Question: at which biaxial strain in the (110) plane does the mean nearest-neighbour distance of Sr2TaAlO6 (P4/mmm) reach 2.0761 Å, within 0.0020 Å? Answered with PBEsol calculations in VASP. The available settings are -0.75, 0, +0.75 and +1.5 %, and no runs can be made at other values.

At 0 % the calculation gives 2.0796 Å. The last result is too high, and stretching a crystal usually moves its atoms apart. The next run therefore uses −0.75 % and gives 2.0699 Å. Neither −0.75 % nor 0 % gives a result within the tolerance, although the target of 2.0761 Å lies between them and no setting lies between the two. The nearer result comes from 0 %: 2.0796 Å. Interpolating linearly gives roughly −0.27 % for the setting that would hit the target.